**Matching a target minimum direct gap within a set of crystals that contain lead**

Our question is which of 12 crystals that contain lead has a minimum direct gap of 0.5 eV, allowing a tolerance of 0.1 eV. We calculate the minimum direct gap with PBE in VASP, one candidate after another. The structures used here were not relaxed with the same method but had been relaxed beforehand with PBEsol. Before calculating anything, we collect the known mean atomic mass of every candidate in a table.

| candidate | structure | mean atomic mass (u) |
|---|---|---|
| SiPbC2 | P3m1 | 65 |
| Pb5Te4Se | I4/mmm | 163 |
| CdPb6Se7 | R-3m | 136 |
| Ba2ZrPbO6 | Fm-3m | 67 |
| Sr2ZrPbO6 | Pmm2 | 57 |
| Pb2O3 | P2_1/c | 92 |
| MoPbO4 | I4_1/a | 61 |
| Pb2TeSe | R-3m | 155 |
| Ag2GePbSe4 | I-4 | 101 |
| CsRbPb2I6 | P4/mmm | 139 |
| WGe3Pb3O12 | R3 | 64 |
| PbF2 | Pnma | 82 |

To choose among the candidates, we rely on earlier results for crystals that contain lead. In those, a higher mean atomic mass has mostly been accompanied by a smaller minimum direct gap.

To get started, we calculate Sr2ZrPbO6 and obtain 1.5 eV. The result is too high. Following our rule, we turn to PbF2, which has a higher mean atomic mass of 82 u, and obtain 4.6 eV. The result for PbF2 has moved away from the target, against our rule of thumb, which shows that the mean atomic mass is not all that matters. We continue the search from here. To bring the value down toward the target, we pick a crystal with a higher mean atomic mass, namely Pb5Te4Se with 163 u. It yields 0.4 eV. So this is the crystal we were looking for, with a result close enough to 0.5 eV. The search took three runs.